The band gap of Zr2HfGeO8 (Amm2) as a function of pressure, and where it meets the target

For Zr2HfGeO8 (Amm2), we look for the pressure that brings the band gap to 5.002 eV, allowing a tolerance of 0.007 eV. Each run is a calculation with PBE0@PBE in GPAW. The crystal structures were relaxed beforehand with r2SCAN. The calculations are limited to a fixed set of settings, namely 0, 1.5, 3, 4.5 and 6 GPa, and no values in between are available.

We begin at 0 GPa and obtain 4.956 eV.

The first run used a setting at one end of the available range, and its value came out too low. Only settings on one side remain, so the next run uses 1.5 GPa. It gives 5.000 eV.

That lies within the tolerance of the target, so the search ends here.